## Looking through crystals of space group Cmmm that contain oxygen for a crystal of the right band gap

Among 9 crystals of space group Cmmm that contain oxygen, the goal is a band gap of 2.181 eV, within 0.060 eV. Candidates are calculated individually with PW91 using ABINIT 10.8.3. Before these calculations, the structures had been relaxed with a different method, PBE. As a guide, the mean atomic mass of all candidates is listed here.

| candidate | mean atomic mass (u) |
|---|---|
| GeSnO4 | 42.6 |
| TaInO4 | 60.0 |
| TaVO4 | 49.3 |
| VInO4 | 38.3 |
| NbInO4 | 45.3 |
| HfTiO4 | 48.4 |
| HfSnO4 | 60.2 |
| Ta2O5 | 63.1 |
| HfGeO4 | 52.5 |

In crystals of space group Cmmm that contain oxygen, the mean atomic mass and band gap have tended to move together in earlier results: a higher mean atomic mass mostly means a larger band gap. That guides the search.

I started with TaVO4, whose band gap comes out as 0.000 eV. That falls short, so the next candidate is Ta2O5, with a higher mean atomic mass of 63.1 u. Its result is 2.215 eV. That is within tolerance, so this crystal is the answer to the search.